### Finding the strain along [0001] under uniaxial stress that gives MgO (P6_3/mmc) a chosen mean nearest-neighbour distance

We want the strain along [0001] under uniaxial stress that brings the mean nearest-neighbour distance of MgO (P6_3/mmc) to 2.0253 Å, to within 0.0005 Å. Calculations with AM05 in SIESTA are used to find it. Runs are limited to 0, +0.75, +1.5 and +2.25 %, and no other setting can be chosen.

The search begins with a run at 0 %, which gives 2.0358 Å. The first run used the setting at one end of the available range, and its result was too high. That leaves only the settings on one side, so the workflow moves on to +0.75 %, which gives 2.0321 Å. Fitting a straight line to the last two runs places the target at about +2.13 %. We take +2.25 %, the nearest available setting, which yields 2.0255 Å. That is close enough to 2.0253 Å to fall within the tolerance, and the search stops after three runs.